**Si2CO6 (C2): the strain along [010] under uniaxial stress that gives a chosen effective hole mass**

The question here is the strain along [010] under uniaxial stress at which the effective hole mass of Si2CO6 (C2) comes to 2.68 mₑ, within 0.02 mₑ. It is answered by calculations with LDA in VASP. Calculations can be done at -2.4, 0, +1.2 and +2.4 % and at no other setting.

The first run, at -2.4 %, gives 3.11 mₑ. A value that is too high at the outermost setting leaves a single direction open. The search therefore continues with 0 % and obtains 2.80 mₑ.

A straight line through the last two runs reaches the target at about +0.9 %. The nearest setting available is +1.2 %, which gives 2.67 mₑ. This is within the tolerance, and the search ends.